A target maximum zone-centre phonon frequency without LO shift among crystals of space group R3m

The question is which of 13 crystals of space group R3m reaches a maximum zone-centre phonon frequency without LO shift of 671 cm⁻¹, with a tolerance of 20 cm⁻¹. PBEsol calculations in VASP 6.6.1 test one candidate at a time. The following values of bulk modulus for the candidates come from earlier calculations.

| candidate | bulk modulus (GPa) |
|---|---|
| TlSiP | 63.47 |
| NbAu3Te3Se | 33.39 |
| Ga4InSbAs4 | 61.12 |
| AlInO3 | 196.79 |
| In5As2P3 | 60.85 |
| Li3VTe3S | 9.61 |
| BeCdSeS | 66.49 |
| MgHg3Se2S2 | 53.88 |
| GaInP2 | 73.31 |
| Ga3In2P5 | 75.43 |
| AlB4As4N | 144.47 |
| AlInBiAs | 48.57 |
| Ga3In2As4P | 64.58 |

The choice rests on earlier results for crystals of space group R3m, in which a higher bulk modulus mostly comes with a higher maximum zone-centre phonon frequency without LO shift. Calculated first, Ga3In2As4P gives a maximum zone-centre phonon frequency without LO shift of 350 cm⁻¹. The result is too low. Next is AlB4As4N, whose bulk modulus is higher at 144.47 GPa, and it gives 889 cm⁻¹. That is too high, so a crystal with a lower bulk modulus comes next: Ga3In2P5, with 75.43 GPa. It gives 373 cm⁻¹. Going by the results so far and the rule that guided the search, the wanted crystal should have a bulk modulus between 75.43 GPa and 144.47 GPa. None of the untried candidates lies in that range, so the search ends here. The closest result came from AlB4As4N, with 889 cm⁻¹.